### Choosing the biaxial strain in the (0001) plane at which ScInCu2O4 (P-3m1) attains a required minimum direct gap

We want the biaxial strain in the (0001) plane at which ScInCu2O4 (P-3m1) has a minimum direct gap of 1.032 eV, within 0.010 eV. To find it, runs are made with PBEsol in Quantum ESPRESSO 7.5. A run may be requested at -3, -1.5, 0, +1.5 and +3 %, but not at any other setting.

Starting at 0 %, we obtain 1.156 eV. This is above the target. With only one result, the direction is not yet known, so a second run at -3 % is needed. It yields 1.229 eV.

Since the last step took us the wrong way, the next run is on the other side, at +1.5 %. It yields 1.095 eV. From the last two runs, a linear estimate places the target near +3.6 %. The run at +3 %, the nearest available, yields 1.026 eV. The result falls within the tolerance, so no further runs are needed. In all, four runs were made.